# Target electron affinity in films with (100) faces that contain carbon

Goal: find, among 11 films with (100) faces that contain carbon, a crystal whose electron affinity is within 0.10 eV of 4.60 eV. The electron affinity of each candidate is calculated separately with PBE in VASP 6.6.1.

Earlier calculations give the band gap of each candidate, listed below.

```json
[
  {"candidate": "Si3GeC2(100)", "crystal structure": "C2", "film": "10.2 Å", "band gap (eV)": 0.211},
  {"candidate": "Si3C(100)", "crystal structure": "Fmm2", "film": "10.2 Å", "band gap (eV)": 0.541},
  {"candidate": "LiC(100)", "crystal structure": "Immm", "film": "10.9 Å", "band gap (eV)": 3.229},
  {"candidate": "CsCSN(100)", "crystal structure": "–", "film": "8 Å, S at the surface", "band gap (eV)": 4.019},
  {"candidate": "Na4ZrCO6(100)", "crystal structure": "C2", "film": "9.3 Å", "band gap (eV)": 2.849},
  {"candidate": "NaLiC2(100)", "crystal structure": "Imm2", "film": "8.1 Å", "band gap (eV)": 3.628},
  {"candidate": "Al2CO(100)", "crystal structure": "Ima2", "film": "7.9 Å", "band gap (eV)": 0.318},
  {"candidate": "Si2PbC3(100)", "crystal structure": "Imm2", "film": "6.5 Å", "band gap (eV)": 0.308},
  {"candidate": "CO2(100)", "crystal structure": "P4_12_12", "film": "4.1 Å", "band gap (eV)": 4.765},
  {"candidate": "Cs2SeC2SN2(100)", "crystal structure": "–", "film": "8 Å, Se at the surface", "band gap (eV)": 3.783},
  {"candidate": "Cs2TeC2SN2(100)", "crystal structure": "–", "film": "8 Å, Te at the surface", "band gap (eV)": 3.534}
]
```

Among films with (100) faces that contain carbon, a larger band gap has mostly gone with a smaller electron affinity in earlier results, and the search uses this as a guide. First, NaLiC2(100) is calculated. Its electron affinity is 0.99 eV. Below target, so the search moves to Si2PbC3(100), with a smaller band gap (0.308 eV), and obtains 4.74 eV. The last two results, on a straight line, place the target near a band gap of 0.432 eV. We take Si3C(100), the closest of the rest at 0.541 eV, and obtain 4.42 eV. Since the value is below the target, the next candidate has a smaller band gap: Al2CO(100) at 0.318 eV, giving 4.54 eV. The search therefore ends: this is the crystal sought.